### Setting the pressure to obtain a target mean nearest-neighbour distance for TlBi (CsCl type)

In this exercise we ask at which pressure the mean nearest-neighbour distance of TlBi (CsCl type) reaches 3.3301 Å, within 0.0020 Å. We answer the question with PET-OMAD-S calculations in UPET 0.3.1. You are limited to the settings 0, 0.5, 1 and 1.5 GPa, and no runs can be made at values in between.

A first run at 0 GPa gives a value of 3.3676 Å. Since the value is too high and pressure usually brings the atoms closer together, there is no need to test settings on the other side. The next run, at 1 GPa, produces 3.3427 Å.

A straight line through the last two runs reaches the target at about 1.51 GPa. The nearest available setting is 1.5 GPa, and it gives 3.3312 Å. This meets the target of 3.3301 Å within the tolerance, and the search is complete.

The table below lists every run described above, in the order in which it was carried out.

| pressure (GPa) | mean nearest-neighbour distance (Å) |
|---|---|
| 0 | 3.3676 |
| 1 | 3.3427 |
| 1.5 | 3.3312 |